Which of 11 crystals that contain cobalt has a density of states near the Fermi level of 0.62 states/eV per atom, within 0.01 states/eV per atom? We calculate the density of states near the Fermi level with r2SCAN in the unnamed plane-wave code, one candidate at a time. Structure relaxation precedes these calculations and uses PBEsol. The following list shows the mean atomic mass, known for all candidates.

| candidate | mean atomic mass (u) |
|---|---|
| Co3PtSi4 (Amm2) | 60.53 |
| CoCu2 (I4/mmm) | 62.01 |
| CoNiSi2 (Pmn2_1) | 43.45 |
| Al4CoNi3 (Im-3m) | 42.87 |
| CoPt2Rh (C2/m) | 138.00 |
| Al5Co2Ni3 (Cmmm) | 42.89 |
| Fe4CoNiPt2 (Cm) | 91.40 |
| Cd2Co3Ni3N2 (P4mm) | 60.57 |
| ZrHfV4Co4 (Cmmm) | 70.92 |
| In2Co3Pd3Sn2 (Pmm2) | 96.31 |
| Al4Co3 (C2/m) | 40.68 |

Earlier results on crystals that contain cobalt guide the selection. Where the mean atomic mass is higher, the density of states near the Fermi level is mostly higher as well. The first candidate is Al5Co2Ni3, with a density of states near the Fermi level of 0.42 states/eV per atom. The result falls short of the target. We move to a higher mean atomic mass and pick ZrHfV4Co4 (70.92 u), which gives 0.62 states/eV per atom. The value falls within the tolerance, which makes this the crystal the search looks for.